**The strain normal to the plane of Al5CuWMo (P4/mmm) as a function of the biaxial strain in the (110) plane**

At what biaxial strain in the (110) plane does the strain normal to the plane of Al5CuWMo (P4/mmm) come to 0.986 %, within a tolerance of 0.090 %? This is settled by calculations at the PBE level in VASP 6.6.1. Calculations are, however, available only at -3, -1.5, +1.5 and +3 %, so the answer must be drawn from these settings alone.

A first calculation at +1.5 % produces -0.404 %.

It is known that a crystal that is stretched in a plane usually gets thinner across it. As the result obtained so far is too low, the search moves accordingly to -3 %, where the value is 0.998 %. The target of 0.986 % is thereby met to within the tolerance, and the search stops here.